# Finding a target change in volume per atom among chlorine-doped crystals

Goal: pick, from 14 chlorine-doped crystals, a crystal with a change in volume per atom of 1.040 % within 0.100 %. The change in volume per atom comes from PBEsol runs in VASP, one candidate at a time. Earlier calculations supply the distance to the site's neighbours for every candidate. The table collects these values.

```
candidate  crystal structure                      defect  mean distance to neighbours (Å)
Sr4Se3S                 R-3m  Cl-doped, cell of 32 atoms                           3.1157
TiN                rock salt  Cl-doped, cell of 32 atoms                           2.3653
MgZnCdTe3             P6_3mc  Cl-doped, cell of 36 atoms                           2.9145
ScTaO4                 I-4m2  Cl-doped, cell of 30 atoms                           2.5017
SnPb2Se3               P-3m1  Cl-doped, cell of 24 atoms                           3.1099
Hf3AlN                  Cmcm  Cl-doped, cell of 30 atoms                           2.4211
NiS2                    Pa-3  Cl-doped, cell of 24 atoms                           2.4472
MgCdS2                   R3m  Cl-doped, cell of 28 atoms                           2.7049
CoSbS                  P2_13  Cl-doped, cell of 24 atoms                           2.4458
RuO2                P4_2/mnm  Cl-doped, cell of 24 atoms                           2.2007
CdHgTeS                 P3m1  Cl-doped, cell of 32 atoms                           2.9015
Zn3Se2S                 P3m1  Cl-doped, cell of 24 atoms                           2.5623
LiF                 wurtzite  Cl-doped, cell of 36 atoms                           2.2540
Zn3SeS2                 P3m1  Cl-doped, cell of 24 atoms                           2.5429
```

Earlier results show a trend within chlorine-doped crystals. A larger distance to the site's neighbours mostly comes with a smaller change in volume per atom, which points to the next candidate.

The first candidate is Cl-doped NiS2, with a change in volume per atom of 0.489 %. Too low. The next choice is Cl-doped TiN, with a smaller distance to the site's neighbours of 2.3653 Å, and it returns 4.048 %. The linear estimate from the last two results points to a distance to the site's neighbours near 2.4345 Å. We take Cl-doped CoSbS (2.4458 Å), the nearest of those left, and get 1.116 %. That result matches the target within the tolerance, and this crystal is the one the search looks for.